## Tuning the density of Sc4AlN5 (Immm) by biaxial strain in the (001) plane

The aim was to find the biaxial strain in the (001) plane at which the density of Sc4AlN5 (Immm) came to 4.09 g/cm³, within 0.02 g/cm³. The runs used r2SCAN in the unnamed code. Only a fixed set of settings was available for the simulations: 0, +1.5, +3 and +4.5 %.

At 0 %, the starting point, the result was 4.25 g/cm³.
The value so far was too high. Since stretching a crystal usually lowers its density, the next run used +3 %, which gave 4.05 g/cm³.
The target lay between the results at 0 % and +3 %, so the next run was at +1.5 %, between them. It gave 4.15 g/cm³.
Neither of the two neighbouring settings, +1.5 % and +3 %, gave a result within the tolerance, even though 4.09 g/cm³ lay between their values. The best of them was +3 %, with 4.05 g/cm³. A straight line between the two results met the target at roughly +2.4 %.